Setting the pressure for a target lattice parameter a in Sr2ZrTiO6 (I4/m)

Which pressure brings the lattice parameter a of Sr2ZrTiO6 (I4/m) to 5.5819 Å, give or take 0.0040 Å? Runs with PBEsol in VASP settle it. The available runs cover 0, 1.5, 3 and 6 GPa and nothing in between.

A first run at 0 GPa returns 5.6185 Å.

It is known that pressure usually shortens the lattice parameters. With the current value too high, the search moves to 3 GPa and obtains 5.5814 Å.

The value meets the target of 5.5819 Å within the tolerance. The search is complete after two runs.

Between the runs, interpolation puts the exact value of 5.5819 Å at about 2.96 GPa.